Choosing the pressure that gives Pd (fcc) a wanted Fermi velocity

We look for the pressure at which Pd (fcc) has a Fermi velocity of 2.985 ×10⁵ m/s. A deviation of up to 0.020 ×10⁵ m/s is accepted. The calculations use PBEsol in FLEUR. The crystal structures had been relaxed beforehand with a different method, PBE. Runs can be carried out at 0, 5, 10 and 20 GPa and at no other settings.

The first run is at 0 GPa. It gives 2.789 ×10⁵ m/s. The first run was made at a setting at one end of the range, and its value was too low, so only settings on one side remain. The next run therefore uses 5 GPa, which gives 2.887 ×10⁵ m/s.

A straight line through the two latest runs suggests about 10.0 GPa. The run is made at 10 GPa, the closest available setting. It gives 2.974 ×10⁵ m/s. The result lies within the tolerance. The search took three runs in total.